We look for a Fermi velocity of 15.406 ×10⁵ m/s, to within 0.400 ×10⁵ m/s, among 12 elemental crystals, calculating the candidates one by one with LDA in SIESTA. The table below gives the volume per atom for each candidate, as obtained in earlier calculations.

```
candidate   volume per atom (Å³)
Bi (Pm-3m)                33.146
Pb (bcc)                  29.572
Mg (R-3m)                 21.565
Ti (bcc)                  15.947
Re (fcc)                  14.385
As (Pm-3m)                19.858
Al (hcp)                  15.837
Rh (fcc)                  13.279
Bi (bcc)                  30.076
Mg (fcc)                  21.646
Au (hcp)                  16.619
Te (Pm-3m)                31.668
```

Previous results for elemental crystals point to a simple trend, in which those with a larger volume per atom mostly also have a higher Fermi velocity. The choice of candidates follows this trend.

Our first choice is Mg (R-3m). Its Fermi velocity is 10.554 ×10⁵ m/s. The result is below the target, so we pick a crystal with a larger volume per atom. Pb, at 29.572 Å³, gives 13.792 ×10⁵ m/s. Too low, so we move to a larger volume per atom and try Te (31.668 Å³). Its result is 16.048 ×10⁵ m/s. A linear estimate from the last two results places the target near a volume per atom of 31.072 Å³. The closest remaining candidate is Bi (bcc), at 30.076 Å³, which gives 14.048 ×10⁵ m/s. No untried candidate has a volume per atom between 30.076 Å³ and 31.668 Å³, which is where the results so far and the search rule place the wanted crystal. The search therefore closes here, after four runs, with Te's 16.048 ×10⁵ m/s as the closest result.